# Picking one of the crystals that contain zinc by its effective hole mass

Among 9 crystals that contain zinc, which one comes to an effective hole mass of 0.25 mₑ, within 0.03 mₑ? To find out, LDA calculations are run in VASP, one crystal at a time. All structures used here come from an earlier relaxation with PBE.

For each candidate, the minimum direct gap is already available from earlier work. The table lists them.

<table>
<tr><th>candidate</th><th>structure</th><th>minimum direct gap (eV)</th></tr>
<tr><td>Zn3CdSeS3</td><td>Cm</td><td>1.21</td></tr>
<tr><td>Zn2CdSe2S</td><td>Cm</td><td>0.74</td></tr>
<tr><td>ZnCd4S5</td><td>Imm2</td><td>0.89</td></tr>
<tr><td>ZnCd4Se5</td><td>Imm2</td><td>0.31</td></tr>
<tr><td>ZnPbSeS</td><td>R3m</td><td>1.31</td></tr>
<tr><td>MgHfZnSe4</td><td>C2/m</td><td>1.00</td></tr>
<tr><td>Zn2Cd3HgS6</td><td>P3m1</td><td>0.50</td></tr>
<tr><td>MgZnSe2</td><td>P6_3mc</td><td>1.35</td></tr>
<tr><td>Y3ZnTlP4</td><td>P-43m</td><td>1.70</td></tr>
</table>

Earlier results for crystals that contain zinc show that those with a larger minimum direct gap mostly have a larger effective hole mass. This guides the choice of the next candidate.

First calculated: MgHfZnSe4, giving 0.34 mₑ.

Since the value lies above the target, we take ZnCd4S5, whose minimum direct gap is smaller at 0.89 eV. Its result is 0.26 mₑ.

So this crystal meets the target 0.25 mₑ, and no further candidates need to be checked.